## Finding the biaxial strain in the (010) plane that gives NbVO4 (Cmmm) the wanted maximum atomic spin moment

Using PBE in SIESTA 5.4.2, we look for the biaxial strain in the (010) plane at which the maximum atomic spin moment of NbVO4 (Cmmm) equals 1.573 μB to within 0.007 μB. We did not relax the structures again, since they had already been relaxed with PBEsol. Keep in mind that calculations are available only at -1, 0, +1 and +2 %, so the answer has to be one of these settings.

Starting at +1 %, we find 1.537 μB. Since the result lies below the target and a single run shows no trend, we add a run at 0 %. It gives 1.494 μB. Fitting a straight line to the last two results suggests +1.8 %. Rounding to the nearest available setting, we run +2 % and get 1.578 μB. The target is met within the tolerance, and the search is complete.